At which share of In replaced by Al does the density of GaInAs2 (R3m) come to 4.807 g/cm³, within 0.040 g/cm³? We answer this with MACE-MPA-0+D3(BJ) calculations in MACE 0.3.16. Calculations are available only at 0, 33.3, 66.7 and 100 %.

The first run, at 100 %, gives 4.483 g/cm³.

At the extreme setting the first result was too low, which leaves settings on one side only. The next run, at 66.7 %, gave 4.825 g/cm³.

The result meets the target of 4.807 g/cm³ within the tolerance, ending the search after two runs.

Exactly 4.807 g/cm³ would follow at about 68.5 %, by interpolation between the runs.